Which of 8 crystals of four elements has a Debye temperature of 237.0 K, within 8.0 K? To answer this, the candidates are calculated one at a time with r2SCAN+D4 in the unnamed plane-wave code.

Earlier calculations give the volume per atom for every candidate. They are listed below.

| candidate | structure | volume per atom (Å³) |
|---|---|---|
| AlIn3BiAs3 | Amm2 | 29.0 |
| Na2In3AgS6 | C2/m | 20.3 |
| GaIn3BiAs3 | Amm2 | 29.1 |
| Al2GaInO6 | R3 | 9.7 |
| Mg3Zn2CdSe6 | P31m | 25.2 |
| MgZnCd2S4 | Pm | 22.9 |
| MgZn3Cd2O6 | P31m | 13.1 |
| Al2GaInS6 | R3 | 18.4 |

Among crystals of four elements, the volume per atom and the Debye temperature mostly move in opposite directions. So a larger volume per atom points to a lower Debye temperature. This guides the next choice.

First, Al2GaInO6 is calculated. The result is 685.2 K. The result is too high. The next candidate is AlIn3BiAs3, with a larger volume per atom of 29.0 Å³. It gives 227.8 K. The result is too low. The next candidate is Mg3Zn2CdSe6, with a smaller volume per atom of 25.2 Å³. It gives 241.9 K. That matches the target. No further crystal needs to be checked.